Out of 10 crystals of space group P3, we want one whose effective electron mass comes to 0.569 mₑ, with a tolerance of 0.020 mₑ. The effective electron mass is computed with r2SCAN in VASP 6.6.1, one candidate after another.

We start from the band gap of each candidate, which earlier calculations provide. The table shows the values.

```
candidate         band gap (eV)
Ba2SrSi6N2O12             5.320
Si2GePbO8                 2.437
Si2Sb3AsO14               2.558
Cd6Te4SeS                 0.859
HfSi2CO8                  5.392
Mg6Te4SeS                 2.622
Sc3Al3Ga2B4N12            2.189
Sc3Al3Ga2In3BN12          1.609
AlGaIn4N6                 0.799
Si2GeSnS8                 1.246
```

Earlier results for crystals of space group P3 show that those with a larger band gap mostly have a larger effective electron mass. We use this to guide the choice.

The first candidate is Cd6Te4SeS, and its effective electron mass comes out as 0.103 mₑ.

Since the result is too low, the next candidate should have a larger band gap. We take Ba2SrSi6N2O12 (5.320 eV) and get 0.510 mₑ.

A linear estimate from the last two results points to a band gap of roughly 5.967 eV. The closest candidate left is HfSi2CO8, at 5.392 eV, which gives 0.662 mₑ.

The search stops here with no hit. Judging from the results and the selection rule, the band gap of the wanted crystal should lie between 5.320 eV and 5.392 eV, and no candidate left on the list has a band gap in that window. For reference, the nearest value came from Ba2SrSi6N2O12: 0.510 mₑ.